To find the strain along [100] under uniaxial stress at which the transverse strain of In2Ag9Au (Cmmm) comes to 0.542 % (within 0.050 %), I did a series of PBEsol calculations with GPAW. Keep in mind that the calculations can only be done at -1.6, -0.8, +0.8 and +1.6 %.

At +1.6 %, the first result was -0.565 %. With the current value too low, and given that a crystal that is stretched in one direction usually shrinks across it, the sensible next step was +0.8 %. It produced -0.268 %. A linear estimate from the last two runs gives about -1.38 %. Running at -1.6 %, the nearest setting available, gave 0.523 %. That was close enough, so the search ended after three runs.

Below is a table of all the runs described above, in the order I made them.

| strain (%) | transverse strain (%) |
|---|---|
| 1.6 | -0.565 |
| 0.8 | -0.268 |
| -1.6 | 0.523 |